## Adjustment of biaxial strain in the (0001) plane toward a set density for WMo3Se4S4 (P3m1)

This search sought the biaxial strain in the (0001) plane giving WMo3Se4S4 (P3m1) a density of 6.830 g/cm³, within 0.030 g/cm³. All runs used PBE+D3(BJ) with VASP. Runs were possible only at -2.4, -1.2, 0, +1.2 and +2.4 %.

A first calculation at +1.2 % returned 6.715 g/cm³. The last value came out too low. As stretching a crystal usually lowers its density, the appropriate side was clear, and -1.2 % produced 6.983 g/cm³. From a straight line through the last two points, the target lay at about +0.2 %. A run at the nearest available setting, 0 %, returned 6.848 g/cm³. This met the target: at 0 % the result was 6.848 g/cm³, after three runs.